Which of 11 crystals that contain iridium has a density of 11.513 g/cm³, to within 0.400 g/cm³? We calculate the density with vdW-DF-C09 in SIESTA, one candidate at a time. The candidates and their known mean atomic masses are as follows.

```
candidate,structure,mean atomic mass (u)
CuIr,Cmmm,127.9
Al2Ir,P4/mmm,82.1
PtIr2RuSi4,Pm,99.1
IrRu5,R32,116.3
Ir3Ru,Imm2,169.4
LaIr5,P6/mmm,183.3
IrRu3,Imm2,123.9
Sr2IrS2O2,Imm2,66.2
IrO2,rutile,74.7
Al3NiRhIr,P3m1,72.5
CaIr2O6,P-31m,57.8
```

We choose with a rule drawn from earlier results for crystals that contain iridium: a higher mean atomic mass mostly means a higher density. We calculate IrRu3 first and obtain 15.142 g/cm³. Too high. The next candidate, Al2Ir, has a lower mean atomic mass (82.1 u) and gives 7.921 g/cm³. From a straight line through the last two results, the target should lie at a mean atomic mass of about 102.9 u. Among the remaining crystals, PtIr2RuSi4 is closest with 99.1 u. Its result is 11.560 g/cm³. This result is within the tolerance of the target value, so the search stops, having needed three runs.